At what shear strain between [001] and [110] does the band gap of SiC (zinc blende) come to 2.17 eV, within 0.02 eV? To find out, calculations were run with GLLB-SC in GPAW 26.7.0. Structural relaxation was done separately, with PBE, before the properties were calculated. Calculations are available only at the settings 0, +1.5, +3 and +4.5 %.

A first calculation at 0 % gives a value of 2.54 eV. First run: extreme setting, value too high. Only the settings on one side remain, so +3 % comes next. Result: 2.30 eV. A linear estimate from the last two results places the target near +4.6 %. The closest setting that can be used is +4.5 %, and it yields 2.17 eV. Since this value is within the tolerance of the target value, no further runs are needed.

Each run mentioned above appears in the table below, listed in the order of its calculation.

| strain (%) | band gap (eV) |
|---|---|
| 0 | 2.54 |
| 3 | 2.30 |
| 4.5 | 2.17 |